Problem: which of 15 crystals that contain gallium has a transverse speed of sound of 1.247 km/s, within 0.060 km/s? We calculate the transverse speed of sound one candidate at a time, with SevenNet-0 in SevenNet. Earlier calculations give the mean nearest-neighbour distance of each candidate. The table below lists these values.

<table>
<tr><th>candidate</th><th>mean nearest-neighbour distance (Å)</th></tr>
<tr><td>Zr6Ga2Ag (P-62m)</td><td>2.912</td></tr>
<tr><td>Al3GaIn2N6 (P1)</td><td>1.955</td></tr>
<tr><td>La2ScGaO6 (P-6m2)</td><td>2.091</td></tr>
<tr><td>GaCuSn2O6 (R3)</td><td>2.021</td></tr>
<tr><td>Sc2GaInSe6 (R3)</td><td>2.656</td></tr>
<tr><td>Ga3InSb2P2 (Cm)</td><td>2.490</td></tr>
<tr><td>LiGaS2 (I-42d)</td><td>2.340</td></tr>
<tr><td>Al2Ga3Sb2As3 (I-4m2)</td><td>2.538</td></tr>
<tr><td>GaIn2As2P (I-4m2)</td><td>2.547</td></tr>
<tr><td>GaP (zinc blende)</td><td>2.385</td></tr>
<tr><td>Ga5InSb3As3 (Cm)</td><td>2.563</td></tr>
<tr><td>GaInBi2O6 (R3)</td><td>2.125</td></tr>
<tr><td>AlGa3In2Sb6 (P3m1)</td><td>2.731</td></tr>
<tr><td>MnGaNiRh (Pmmm)</td><td>2.610</td></tr>
<tr><td>AlGaCu2O4 (Imm2)</td><td>1.897</td></tr>
</table>

For crystals that contain gallium, earlier results link the mean nearest-neighbour distance to the transverse speed of sound. A larger mean nearest-neighbour distance mostly comes with a lower transverse speed of sound. The search follows this trend. The first candidate is AlGaCu2O4. Its transverse speed of sound comes out as 3.222 km/s. Too high. Next comes AlGa3In2Sb6, with a larger mean nearest-neighbour distance of 2.731 Å. It yields 1.624 km/s. The last result lies above the target. We pick Zr6Ga2Ag, since its mean nearest-neighbour distance of 2.912 Å is larger. Its result is 1.269 km/s. This is within the tolerance. So this crystal is the one we were looking for.